# Screening crystals of space group P4mm that contain silver for a target density

Candidates come from a set of 9 crystals of space group P4mm that contain silver, and PBEsol calculations in the unnamed code give the density of each in turn until one reaches 8.883 g/cm³, within 0.200 g/cm³.

The table below lists the known mean atomic mass for every candidate.

```
candidate   mean atomic mass (u)
TiCuAgW                    100.8
NbAlCuAg                    72.8
Ni3Ag3Sb2                   92.9
Ti2CuAg                     66.8
TiCoAg2                     80.6
Ni3Ag3Sn2                   92.1
TaAlCuAg                    94.8
Zr2Ti2CuAg                  74.9
Hf2InAg                    144.9
```

The search draws on earlier results for crystals of space group P4mm that contain silver, which show that a higher mean atomic mass mostly comes with a higher density.

1. The search begins with Ti2CuAg. Its density comes out at 7.338 g/cm³.
2. This is too low, so the next candidate has a higher mean atomic mass: Ni3Ag3Sn2, at 92.1 u. It gives 10.044 g/cm³.
3. From a straight line through the two latest points, the target lies at a mean atomic mass of about 81.2 u. Among the rest, TiCoAg2 with 80.6 u is closest. It returns 8.976 g/cm³.

This crystal is the one the search looks for, so the search ends here.